Adjustment of the change in volume per atom of Bi3Se4 (R-3m) through the pressure

The aim is to identify the pressure for which the change in volume per atom of Bi3Se4 (R-3m) equals -3.648 % to within 0.200 %. This is addressed by calculations with VASP at the rev-vdW-DF2 level. Runs are possible at 0.5, 1, 1.5 and 2 GPa only, and no other settings were considered.

The initial run is performed at 2 GPa and gives -4.618 %. A value that was too low was obtained at the extreme setting used first, so that only one side of the range was left to be searched. The calculation with 1 GPa gave -2.591 %. A straight line through the last two results reaches the target at about 1.52 GPa. The nearest available setting, 1.5 GPa, gives -3.645 %. Since the deviation from -3.648 % is within the tolerance, this setting was accepted and the search was terminated after three runs.